We look for the pressure that brings the lattice parameter a of Al2Au (antifluorite) to 5.93 Å, with a tolerance of 0.01 Å. The calculations use PBE as implemented in SIESTA 5.4.2. Runs can be carried out at 0, 5, 10 and 20 GPa but not in between or beyond these settings.

A first calculation at 0 GPa yields 6.09 Å. So far the value is too high. Since pressure usually shortens the lattice parameters, the next run moves to the side that this points to, with 5 GPa, and gives 6.01 Å. From a linear estimate based on the last two runs, the target lies at about 10.0 GPa. Running at 10 GPa, the nearest available setting, yields 5.93 Å. That is within the tolerance, so the search stops here.